Determination of the pressure at which MnFeCo3Ni3 (P-4m2) attains a given lattice parameter c

The lattice parameter c of MnFeCo3Ni3 (P-4m2) is to be brought to 6.7533 Å, with a tolerance of 0.0070 Å, by varying the pressure. All values are obtained from PBEsol calculations in VASP. Calculations can be carried out at the following settings only: 0, 3, 6 and 12 GPa.

A starting value of 6.8830 Å is obtained at 0 GPa. The next setting is fixed by the observation that pressure usually shortens the lattice parameters. As the present value is too high, the run is made at 3 GPa. It gives 6.8429 Å. From a linear estimate based on the last two results, the target should be reached near 9.7 GPa. The run is therefore made at 12 GPa, the closest setting available, and 6.7519 Å is obtained. The result agrees with the target within the tolerance, so the search is stopped after three runs.